## Solution: choosing among crystals of three elements by mean nearest-neighbour distance

Using PET-OMat-S in UPET, we calculate the mean nearest-neighbour distance of 9 crystals of three elements one by one until we find a mean nearest-neighbour distance of 2.62 Å within 0.02 Å. The mean atomic mass is already known for every candidate and is listed below.

| candidate | mean atomic mass (u) |
|---|---|
| Ti2AlCu (Pmmm) | 47 |
| Co2NiAg (I4/mmm) | 71 |
| CsGeI3 (cubic perovskite) | 117 |
| LaRu2Ge2 (I4/mmm) | 97 |
| KMgF3 (cubic perovskite) | 24 |
| ZrTiO4 (Cmmm) | 34 |
| EuPd2As2 (P4/mmm) | 103 |
| RuPbO3 (cubic perovskite) | 71 |
| ZrWN2 (Pmma) | 76 |

For crystals of three elements, earlier results suggest a simple rule: a higher mean atomic mass usually means a larger mean nearest-neighbour distance. We let this rule steer the search.

For RuPbO3, the first crystal we calculate, the mean nearest-neighbour distance is 2.16 Å.

As the value falls short of the target, the next candidate is chosen with a higher mean atomic mass. This is EuPd2As2 (103 u), which yields 2.71 Å.

A linear estimate from the last two points suggests a mean atomic mass near 98 u. The closest remaining candidate is LaRu2Ge2, at 97 u, which gives 2.63 Å.

We have found the crystal we were looking for, after three runs.